Among 9 crystals that contain selenium, we seek one whose mean nearest-neighbour distance is 2.90 Å within 0.02 Å, calculating candidates one by one with SevenNet-l3i5 in SevenNet. The following table lists the known mean atomic mass of all candidates.

| candidate | structure | mean atomic mass (u) |
|---|---|---|
| LiAlFe4Se8 | F-43m | 64 |
| TlBiTeSe | P4/mmm | 155 |
| ZnCd4SeS4 | Cm | 72 |
| CdPbSeS | P4/mmm | 108 |
| AgAsSe2 | R-3m | 85 |
| Zn4Te2SeS | P4/mmm | 78 |
| Zn6Te4SeS | P3 | 84 |
| Gd2SeS | R-3m | 106 |
| TaPbSe2 | P-6m2 | 137 |

Among crystals that contain selenium, a higher mean atomic mass has generally gone together with a larger mean nearest-neighbour distance in earlier results. The search makes use of this. Starting with ZnCd4SeS4, one obtains a mean nearest-neighbour distance of 2.50 Å. Being too low, the result points towards a higher mean atomic mass. The choice falls on CdPbSeS (108 u), which gives 2.91 Å. This is the crystal that was looked for, and no further candidates need be examined.